Selection among films that contain chlorine by ionisation energy

The task is to find which of 12 films that contain chlorine has an ionisation energy of 6.64 eV, within 0.08 eV. The ionisation energy is calculated for one candidate at a time with LAK in VASP 6.6.1. Geometries were taken from a prior relaxation with PBEsol.

Earlier calculations give the following values of band gap for the candidates.

| candidate | crystal structure | film | band gap (eV) |
|---|---|---|---|
| PbCl2(100) | Pnma | 15.1 Å | 3.351 |
| Mg2AsCl(11-20) | R3m | 10.9 Å | 1.389 |
| LiAg2BrCl2(11-20) | P3m1 | 7.7 Å | 2.821 |
| NaCl(110) | rock salt | 11.9 Å | 5.147 |
| RbCl(110) | CsCl type | 11.0 Å | 5.130 |
| Cs2BrCl(11-20) | R-3m | 5.0 Å | 4.822 |
| Ge4Cl(0001) | – | 13 Å, H-capped, Cl at the surface | 0.760 |
| BaCaH2Cl2(100) | – | 9 Å, Ca at the surface | 4.486 |
| Al2Ga2SbP2Cl3(100) | – | 10 Å, Sb at the surface | 1.774 |
| BaSrH2Cl2(100) | – | 9 Å, Sr at the surface | 4.551 |
| Li4PCl(11-20) | R-3m | 10.5 Å | 1.637 |
| LiCl(001) | rock salt | 10.2 Å | 6.785 |

Among films that contain chlorine, a larger band gap has in earlier results mostly gone with a higher ionisation energy, and the choice is made accordingly. The first candidate is LiAg2BrCl2(11-20), with a calculated ionisation energy of 6.52 eV. This is below the target, so a crystal with a larger band gap is taken next: PbCl2(100), with a band gap of 3.351 eV. It gives 5.98 eV. The result for PbCl2(100) moved away from the target, contrary to the rule of thumb, so the band gap alone does not determine the outcome. The search continues. Since the value falls short of the target, the search moves to a larger band gap and takes Cs2BrCl(11-20) (4.822 eV). Its result is 5.87 eV. For Cs2BrCl(11-20), the result departs from the target instead of approaching it. This indicates that the band gap does not account for everything. The search continues nonetheless. With the value too low, the next choice is LiCl(001), whose band gap of 6.785 eV is larger. The calculation gives 7.55 eV. The last two results, taken on a straight line, reach the target at a band gap of approximately 5.722 eV. The candidate closest to this value is NaCl(110) (5.147 eV), for which the result is 6.68 eV. The value is within the tolerance of the target, so this is the crystal that was looked for, and five runs were needed.